Calculations with WC in SIESTA are used to find the biaxial strain in the (0001) plane at which the minimum direct gap of Ge3N4 (P6_3/m) equals 2.293 eV within 0.030 eV. The available settings are -3.6, -2.4, -1.2 and 0 %. No other setting can be run.

A first run at 0 % yields 1.849 eV.

Since the first run already used an end setting and fell short, the remaining candidates all lie on one side of it. Of these, −2.4 % was tried next and gave 2.293 eV.

That result is within the tolerance, and the search stops after two runs.